**Which of the crystals of three elements comes closest to a target maximum zone-centre phonon frequency without LO shift?**

Among 13 crystals of three elements, one with a maximum zone-centre phonon frequency without LO shift of 213 cm⁻¹, within 7 cm⁻¹, is to be found. Candidates are calculated one by one with LDA in SIESTA 5.4.2.

The following table gives the known mean atomic mass of each candidate.

| candidate | mean atomic mass (u) |
|---|---|
| Ca3SnO (Pm-3m) | 51 |
| Ca2MgS3 (P-3m1) | 33 |
| MgHgS2 (R-3m) | 72 |
| In2BiAs (P-4m2) | 128 |
| TaAsCl (P-6m2) | 97 |
| MgAuP (P-62m) | 84 |
| Zn3CuSn2 (Pmm2) | 83 |
| ZnCd3Se4 (Cm) | 90 |
| Pt2Bi2Te5 (P-3m1) | 161 |
| SrIn2As2 (P6_3/mmc) | 93 |
| GaInSb2 (P3m1) | 107 |
| In2SeS (C2/m) | 85 |
| CdSn2As2 (R-3m) | 100 |

For crystals of three elements, earlier results suggest that the maximum zone-centre phonon frequency without LO shift tends to be lower when the mean atomic mass is higher. We let this guide the search. For the first candidate, TaAsCl, we obtain a maximum zone-centre phonon frequency without LO shift of 304 cm⁻¹. Since the value is too high, we look for a higher mean atomic mass. In2BiAs, at 128 u, gives 199 cm⁻¹. The result is below the target. The next candidate should have a lower mean atomic mass, so we take GaInSb2 (107 u) and obtain 214 cm⁻¹. This crystal meets the requirement, and we stop here after three runs.